Target: volume per atom of Li13Sn5 (P-3m1) equal to 17.31 Å³ ± 0.02 Å³, varying the strain along [1-100] under uniaxial stress. Method: PBEsol, run in the unnamed code. The set of permitted settings is restricted to -1.6, -0.8, 0, +0.8 and +1.6 %.

A first calculation at −0.8 % returns 17.42 Å³.
Present result: too high. Relevant relation: stretching a crystal usually gives it more volume. Next setting: −1.6 %. Result at −1.6 %: 17.32 Å³.
The deviation from 17.31 Å³ is within the tolerance. The search is complete after two runs.